I search for the biaxial strain in the (010) plane that gives Sc2Al2InN5 (C2/m) a mean nearest-neighbour distance of 2.1043 Å (tolerance 0.0020 Å), calculating with PBEsol in VASP 6.6.1. Runs are possible at -1, -0.5, 0, +0.5 and +1 % only, so I have to work with those points.

Starting point: 0 %, giving 2.0995 Å. The value so far is too low. Since stretching a crystal usually moves its atoms apart, I moved to +0.5 %, which gives 2.1073 Å. Search finished with no setting inside the tolerance. 0 % and +0.5 % sit next to each other and their results enclose 2.1043 Å. The better of the two is +0.5 %, giving 2.1073 Å. A straight line through both results crosses 2.1043 Å at about +0.31 %.